We looked for the biaxial strain in the (001) plane at which the density of ZrHfO4 (Pmmn) comes to 8.756 g/cm³, allowing a tolerance of 0.020 g/cm³. Each run used LDA in VASP. Bear in mind that we can only look at -1.6, -0.8, 0, +0.8 and +1.6 %, since those are the settings for which runs can be done here.

A first calculation at 0 % yields 8.657 g/cm³. The value so far is too low. Since stretching a crystal usually lowers its density, the next setting to try is -1.6 %, which gives 8.872 g/cm³. A straight line through the last two runs reaches the target at about -0.74 %. The nearest available setting is -0.8 %, which gives 8.764 g/cm³. This is within the tolerance of the target, so the search stops here after three runs.